Looking for the biaxial strain in the (10-10) plane that gives LiCoO2 (R-3m) the wanted lattice thermal conductivity at 300 K

Looking for the biaxial strain in the (10-10) plane that puts the lattice thermal conductivity at 300 K of LiCoO2 (R-3m) at 39.23 W/(m K) to within 0.50 W/(m K), using PBEsol calculations in VASP. The available settings are limited to -3, -2, -1 and 0 %, and the answer must be sought among these.

At 0 % the first run comes out at 28.46 W/(m K). Since the first run already used an extreme setting and its value was too low, the search can only move one way. -2 % is next and gives 35.72 W/(m K). Drawing a straight line through the last two points puts the target near -3.0 %. So next is -3 %: 39.00 W/(m K). Close enough to 39.23 W/(m K), so we're done.